At which biaxial strain in the (0001) plane does the mean nearest-neighbour distance of TaN (NiAs type) come to 2.1935 Å, within 0.0020 Å? This is answered with calculations in VASP 6.6.1, using r2SCAN+rVV10. The available settings are limited to -4.5, -3, -1.5 and 0 %.

The first setting tried is -1.5 %. The calculation gives 2.2183 Å. The last value was too high. It is known that stretching a crystal usually moves its atoms apart. We therefore try -4.5 %. With this setting the result is 2.1925 Å. The result lies within the tolerance. The search took two runs in total. Between the runs, the value would be exactly 2.1935 Å at about -4.38 %, by interpolation.